We want to know at which pressure the mean nearest-neighbour distance of SrZnOsO4 (I4mm) comes to 1.959 Å, allowing 0.001 Å either way. PBEsol calculations in the unnamed plane-wave code will tell us. The settings you can choose from are 0, 1.5, 3 and 6 GPa, and nothing in between can be run.

Starting at 0 GPa, we obtain 1.981 Å. We move to 3 GPa, since the value so far is too high and pressure usually brings the atoms closer together. This run gives 1.969 Å. A linear estimate based on the last two runs points to about 5.5 GPa. We take the nearest available setting, 6 GPa, which gives 1.959 Å. The result is within the tolerance, and the search is finished after three runs.